Matching a wanted elastic constant C33 within a set of crystals that contain sulfur

We search 8 crystals that contain sulfur for an elastic constant C33 of 56.54 GPa, within 1.00 GPa, running r2SCAN+D3(BJ) in the unnamed plane-wave code for one candidate at a time.

The candidates and their formation energy, as found in earlier calculations, are these:

| candidate | structure | formation energy (eV/atom) |
|---|---|---|
| PtS2 | CdI2 type | −0.524 |
| Al4TeSeS2 | P3m1 | −0.782 |
| Al4Se3S | P3m1 | −0.868 |
| SnSeS | P3m1 | −0.508 |
| Cd3TeS2 | I-4m2 | −0.711 |
| In4TeSeS2 | P3m1 | −0.627 |
| NbMoS4 | P-6m2 | −1.155 |
| PtSnS4 | P3m1 | −0.548 |

We choose candidates with one rule in mind: in earlier results for crystals that contain sulfur, those with a higher formation energy mostly had a lower elastic constant C33.

Candidate one: PtSnS4. Result: 30.38 GPa. That's too low, so next is a crystal with a lower formation energy: Al4Se3S, at −0.868 eV/atom. It gives 33.97 GPa. The result is below the target, which points to a crystal with a lower formation energy. For NbMoS4, with a formation energy of −1.155 eV/atom, the value obtained is 57.99 GPa. The search ends here without a match. Going by the results so far and the rule that guided the search, the crystal we want should have a formation energy between −1.155 eV/atom and −0.868 eV/atom, but none of the untried candidates falls in that range. The closest result came from NbMoS4, at 57.99 GPa.